For Ca3SnO (Pm-3m), the density is to be brought to 3.747 g/cm³ within 0.008 g/cm³ by choosing the biaxial strain in the (001) plane. Runs use MACE-MPA-0+D3(BJ) in MACE 0.3.16. The choice is restricted to -1.5, -0.75, 0, +0.75 and +1.5 %.

First run at 0 %: the result is 3.808 g/cm³. The value so far is too high. Since stretching a crystal usually lowers its density, the next setting is +1.5 %, on the side this points to. It gives 3.731 g/cm³. The target lies between the results at 0 % and +1.5 %, so the next run is at +0.75 %. It gives 3.769 g/cm³. No setting meets the tolerance. The target of 3.747 g/cm³ lies between the results for +0.75 % and +1.5 %, which are neighbouring settings, but neither is close enough. The nearer is +1.5 %, at 3.731 g/cm³. A straight line between the two results reaches 3.747 g/cm³ at about +1.18 %.